For ZrAg (P4/nmm), the pressure was sought at which the calculated lattice parameter a equals 3.41 Å within 0.01 Å. All runs used r2SCAN in the unnamed plane-wave code. At 0, 3, 6, 9 and 12 GPa, and at no other setting, runs could be performed.

The first run, at 0 GPa, gives 3.48 Å. The value obtained so far is too high. Since pressure usually shortens the lattice parameters, the next run uses 3 GPa, which gives 3.45 Å.

A linear estimate from the last two points puts the target near 7.0 GPa, so the next run is at 6 GPa, the closest available setting. It yields 3.43 Å. Next, 9 GPa is chosen as the available setting nearest to 9.0 GPa, where a straight line through the last two results meets the target. It gives 3.41 Å. That is close enough to 3.41 Å, and the search concludes after four runs.